On the biaxial strain in the (11-20) plane at which MgZnO2 (P3m1) attains a set density

Sought: the biaxial strain in the (11-20) plane at which the density of MgZnO2 (P3m1) reaches 4.29 g/cm³, within 0.01 g/cm³. This is answered by calculations with PBEsol+D3 in SIESTA 5.4.2. The available settings are limited to -1.5, -0.75, 0, +0.75 and +1.5 %.

The first run is made at +1.5 %. Result: 4.24 g/cm³.

The value so far is too low. Since stretching a crystal usually lowers its density, +0.75 % was run next. It gave 4.27 g/cm³.

A linear estimate from the last two runs puts the target near +0.25 %. The closest setting available is 0 %, which gives 4.29 g/cm³.

The target of 4.29 g/cm³ is met within the tolerance. The search is complete after three runs.